Runs with rSCAN in GPAW 26.7.0 were carried out on MoP (WC type) to find the pressure that gives a lattice parameter c of 3.1622 Å, within 0.0020 Å. The choice of setting is confined to 0, 2.5, 5 and 10 GPa, as runs cannot be performed anywhere else.

A first run was made at 0 GPa, giving 3.1803 Å. With the value so far being too high, the search is moved towards 2.5 GPa, because pressure usually shortens the lattice parameters. This run gives 3.1734 Å. Drawing a straight line through the last two results gives about 6.6 GPa for the target. At 5 GPa, the nearest setting available, 3.1668 Å was found. The direction of the last step was correct, but it did not go far enough. At 10 GPa, further on, 3.1546 Å was obtained. With 5 GPa, the closest result of 3.1668 Å is obtained, but it is not within the tolerance. The target of 3.1622 Å is enclosed by the results for the neighbouring settings 5 GPa and 10 GPa. If a straight line is drawn between these two results, the target is reached at about 6.9 GPa.